The task is to find the biaxial strain in the (001) plane at which Ta5NbN3 (Cm) has a density of 14.53 g/cm³. A result within 0.02 g/cm³ counts. We use r2SCAN in VASP. The available settings are -1, 0, +1 and +2 %. No values in between can be computed here.

We begin with a run at +2 %. It returns 14.03 g/cm³.

So far the value is too low. Since stretching a crystal usually lowers its density, the search moves to 0 %. That run gives 14.36 g/cm³.

A linear estimate gives about -1.0 %. We pick -1 %, the closest available setting. The run gives 14.52 g/cm³.

This is within the tolerance, and the search ends. In total we made three runs.